We look for the pressure that gives HgF (I4/mmm) a density of 9.696 g/cm³, within 0.020 g/cm³. Each run is a PET-OMat-S+D3(BJ) calculation in UPET. Runs were possible at a fixed set of settings only. These were 0, 0.5, 1 and 1.5 GPa.

The first run is at 1 GPa. It gives 9.823 g/cm³.

The current value is too high. Here the physics helps, since pressure raises the density. The next setting is therefore 0.5 GPa. It gives 9.695 g/cm³.

That is within the tolerance, and the search ends.